Using VASP with rSCAN, runs for TiSnPb2O6 (I4mm) at different values of biaxial strain in the (001) plane are made until the band gap comes within 0.004 eV of 2.919 eV. The geometries used here come from an earlier relaxation with r2SCAN. Of all possible settings, only -0.8, 0, +0.8 and +1.6 % can be used in a run.

Starting point +1.6 % yields 2.850 eV.
Since the opening run already used the extreme setting and fell short, the search can only move one way from here. Running +0.8 % next: 2.889 eV.
A straight line through the last two runs reaches the target near +0.18 %. The nearest available setting is 0 %, which gives 2.919 eV.
This meets the tolerance. Search finished.